Screening crystals of space group Pmc2_1 for a target density

Among 12 crystals of space group Pmc2_1, which reaches a density of 12.2 g/cm³ to within 0.4 g/cm³? VASP 6.6.1 calculations with PBEsol, one candidate at a time, will tell. The mean atomic mass of each candidate, known beforehand, is listed below.

```json
[
  {"candidate": "AlBSbN", "mean atomic mass (u)": 43.4},
  {"candidate": "Cu2BrCl", "mean atomic mass (u)": 60.6},
  {"candidate": "In2PN", "mean atomic mass (u)": 68.7},
  {"candidate": "SiGeSn2N4", "mean atomic mass (u)": 49.3},
  {"candidate": "ZrNbSi2", "mean atomic mass (u)": 60.1},
  {"candidate": "WMoC2", "mean atomic mass (u)": 76.0},
  {"candidate": "Mg2AgBiO4", "mean atomic mass (u)": 53.7},
  {"candidate": "LiTeH", "mean atomic mass (u)": 45.2},
  {"candidate": "WMoN2", "mean atomic mass (u)": 77.0},
  {"candidate": "ScAlN2", "mean atomic mass (u)": 25.0},
  {"candidate": "AgAuHg2Te2I2", "mean atomic mass (u)": 151.9},
  {"candidate": "NbWO5", "mean atomic mass (u)": 51.0}
]
```

In earlier results for crystals of space group Pmc2_1, mean atomic masses and densities mostly rise together: a higher mean atomic mass, a higher density. The selection follows this trend. The first candidate is WMoN2, with a density of 12.9 g/cm³. Above the target. Next is In2PN, whose mean atomic mass is lower at 68.7 u, with a result of 5.7 g/cm³. From the last two results, a linear estimate puts the target near a mean atomic mass of 76.2 u. The next candidate is therefore WMoC2, with 76.0 u. It gives 12.3 g/cm³. This crystal is the one sought, and the search ends here.